**In search of the right strain along [110] under uniaxial stress: the volume per atom of BaSrTi2O6 (P4/mmm)**

My question here is simple: what strain along [110] under uniaxial stress brings the volume per atom of BaSrTi2O6 (P4/mmm) to 12.415 Å³, give or take 0.006 Å³? To find out, I ran rigid-ion Morse calculations in LAMMPS. Only the following settings could be computed: -1, 0, +1 and +2 %.

At 0 %, the result is 12.449 Å³. So far the value was too high. It is well established that stretching a crystal usually gives it more volume, so the next setting to try was -1 %, and it gave 12.414 Å³. That result lies within the tolerance, so two runs were all it took.